## Finding the biaxial strain in the (11-20) plane at which Al3In2As3P2 (R3m) reaches a given band gap

The question was which biaxial strain in the (11-20) plane gave Al3In2As3P2 (R3m) a band gap of 1.21 eV, within 0.01 eV. It was answered with calculations using SCAN in VASP 6.6.1. These calculations started from structures that had already been relaxed with PBEsol. The set of settings at which runs could be made was restricted to -1.5, -1, -0.5 and 0 %.

At 0 %, the first run gave 1.27 eV.

A value that was too high came from the first run, which had used the setting at the end of the range. The search therefore continued with -1 % on the only side left, and this run gave 1.14 eV.

The last two runs, joined by a straight line, pointed to about -0.46 %. At -0.5 %, the closest available setting, the result was 1.21 eV.

This was within the tolerance of the target, and the search ended after three runs.